**Finding the biaxial strain in the (001) plane that gives Si3SnO8 (Immm) a chosen minimum direct gap**

The question here is at which biaxial strain in the (001) plane the minimum direct gap of Si3SnO8 (Immm) reaches 3.957 eV, within 0.040 eV. We answer it with PBEsol calculations in GPAW 26.7.0. All calculations start from crystal structures relaxed with PBE. The available settings are limited to -3, -2, -1 and 0 %.

At -1 %, the first calculation yields 3.478 eV. The result falls short of the target, but one point alone gives no direction. A second run at 0 % yields 3.224 eV. A linear estimate from the last two runs points to about -2.9 %. The nearest setting we can use is -3 %, and it gives 3.961 eV. The result falls within the tolerance, so the search is finished after three runs.